The share of Sc replaced by Y is sought at which the mean nearest-neighbour distance of Sc2InN3 (Pmmm) reaches 2.27 Å, within 0.01 Å. This is answered by calculations with MACE-MPA-0 in MACE 0.3.16. Runs are possible only at 0, 25, 50, 75 and 100 %.

At 75 %, a first value of 2.38 Å is obtained. The value is too high. Which way to go cannot be told from one run. A second run at 25 % gives 2.30 Å. From a linear estimate, the target is expected near 6 %. So 0 % is used, as the closest setting. The result is 2.27 Å. This lies within the tolerance of the target. The search is finished after three runs.